Calculations with PBEsol, performed in VASP 6.6.1, are used to find the strain along [100] under uniaxial stress that brings the volume per atom of NiCu (P4/mmm) to 10.86 Å³ within 0.01 Å³. Only the settings 0, +1, +2 and +3 % could be sampled in the runs.

The first calculation, at 0 %, gives 10.79 Å³.

It is known that stretching a crystal usually gives it more volume. With the value so far too low, +2 % was therefore calculated next, giving 10.86 Å³. This result meets the target within the tolerance. The search was accordingly concluded, two runs having been made in all.